Setting the mean nearest-neighbour distance of GePb4Te4Se (R3m) through the biaxial strain in the (0001) plane

The question here is at which biaxial strain in the (0001) plane the mean nearest-neighbour distance of GePb4Te4Se (R3m) reaches 3.068 Å, within 0.002 Å. I answered it with PBEsol calculations in VASP. I should say that runs are possible at -1.6, -0.8, 0, +0.8 and +1.6 % and at nothing in between.

Starting at 0 %, the result was 3.076 Å. Up to now the value is too high. It is known that stretching a crystal usually moves its atoms apart. Following that, the search moves on to -0.8 %, where the result is 3.067 Å. This result is close enough to 3.068 Å, so no further runs are needed. The search took two runs in total. An interpolation between the runs suggests that exactly 3.068 Å would be reached near -0.711 %.